# Lattice parameter a of La2Zn2SbAsO2 (P4mm) as a function of share of Zn replaced by Ga

We look for the share of Zn replaced by Ga that brings the lattice parameter a of La2Zn2SbAsO2 (P4mm) to 4.1853 Å (tolerance 0.0030 Å), calculating with PBEsol in the unnamed plane-wave code. Only the settings 0, 6.25, 12.5 and 25 % are available for runs.

At 0 %, the calculation gives 4.1180 Å. Since the first run already sat at the end of the range and fell short of the target, only settings on one side are left. Next is 6.25 %: 4.1356 Å. From a linear estimate the target lies at about 23.9 %. Running at the nearest setting, 25 %, yields 4.1860 Å. That is close enough to the target of 4.1853 Å, and no further runs are needed.

All runs from this page are collected below in the order they were carried out.

\begin{tabular}{lr}
\hline
share replaced (\%) & a (Å) \\
\hline
0 & 4.1180 \\
6.25 & 4.1356 \\
25 & 4.1860 \\
\hline
\end{tabular}